# Which of the crystals that contain gallium has the wanted mean nearest-neighbour distance

I looked for a mean nearest-neighbour distance of 2.374 Å, within 0.020 Å, among 10 crystals that contain gallium. Each candidate was calculated in turn, using PBE+D3 in VASP.

Here are the candidates with their known mean atomic masses:

| candidate | structure | mean atomic mass (u) |
|---|---|---|
| GaAlAs2 | P-4m2 | 62 |
| GaAs | zinc blende | 72 |
| GaAlN2 | P3m1 | 31 |
| Ga3InAs4 | P-43m | 78 |
| GaAlN2 | P4/mmm | 31 |
| Ga3SbAsP | P3m1 | 73 |
| Ga4AsP3 | Amm2 | 56 |
| GaInCu2O4 | P-3m1 | 47 |
| GaCuO2 | P3m1 | 41 |
| AlGaIn2As4 | P-42m | 78 |

Earlier results help here. For crystals that contain gallium, those with a higher mean atomic mass mostly show a larger mean nearest-neighbour distance. So the mean atomic mass guides the search.

The first run was for GaAs. It gave a mean nearest-neighbour distance of 2.472 Å.

That is too high, so I picked a crystal with a lower mean atomic mass: GaAlAs2, at 62 u. It gave 2.467 Å.

Too high. Next was Ga4AsP3, with a lower mean atomic mass of 56 u. The result was 2.379 Å.

This one fits, so I stopped here.